Here the strain along [111] under uniaxial stress serves as the setting to be tuned. The goal is a volume per atom of 14.58 Å³ for Al3Rh (Cu3Au type), within 0.01 Å³, as calculated with PBE in VASP 6.6.1. The search is restricted to -2, -1, 0, +1 and +2 %, since runs are possible at these settings alone.

The initial setting is 0 %. It gives 14.54 Å³. It is known that stretching a crystal usually gives it more volume. With the current value too low, this fixes the side on which the next setting lies. The run at +2 % gave 14.62 Å³. A straight line through the last two runs reaches the target at about +1.0 %. The nearest available setting is +1 %, which gives 14.58 Å³. With this result, the target of 14.58 Å³ is met within the tolerance. The search is complete.